Looking through crystals that contain gallium for a crystal of the right minimum direct gap

Out of 10 crystals that contain gallium, which one has a minimum direct gap of 0.8 eV, to within 0.1 eV? I calculated the candidates one by one with revPBE in GPAW.

The table below lists the formation energy of each candidate, as known from earlier calculations.

```
candidate  structure  formation energy (eV/atom)
YAlGaN3         Imm2                       -0.65
LuAlGa2O6         R3                       -2.30
Al2GaInO6         R3                       -2.11
ScAlGa2O6         R3                       -2.33
Al2GaInN4       P3m1                       -0.54
Ga3As2P         P3m1                       -0.36
Ga3As2P       P6_3mc                       -0.36
Ga8As3P5          Pm                       -0.38
AlGa2InO6         R3                       -1.84
ScAl2GaN4       P3m1                       -0.99
```

Among crystals that contain gallium, the earlier results show a trend: a higher formation energy mostly comes with a smaller minimum direct gap. This tells us where to look.

1. Starting with Ga3As2P (P6_3mc), the calculated minimum direct gap is 0.4 eV.
2. Since the result is too low, I moved to a crystal with a lower formation energy, namely YAlGaN3 (-0.65 eV/atom), which gives 1.3 eV.
3. Fitting a straight line to the last two results suggests a formation energy of about -0.49 eV/atom. Among the remaining candidates, Al2GaInN4 (-0.54 eV/atom) is nearest, and it gives 1.1 eV.
4. This is too high. Going to a higher formation energy leads to Ga8As3P5, at -0.38 eV/atom, which gives 0.8 eV.

With this result the crystal counts as a match for 0.8 eV, and no further candidates need to be checked.